Using PBE+D3(BJ) in VASP, we look for the biaxial strain in the (0001) plane that gives GaInSe2 (P-6m2) a band gap of 0.8 eV, within 0.1 eV. For this question the available settings are -1.6, -0.8, 0, +0.8 and +1.6 %, and the answer must be drawn from among them.

Starting at 0 %, we find 0.5 eV.

This is too low, and a single run does not tell us in which direction to move, so a second run is made at +1.6 %. It gives 0.2 eV.

By a linear estimate from the two latest runs the target lies at about -1.60 %, so the next run is made at -1.6 %, the nearest setting available. It gives 0.8 eV.

This is close enough to the target, and no further run is needed.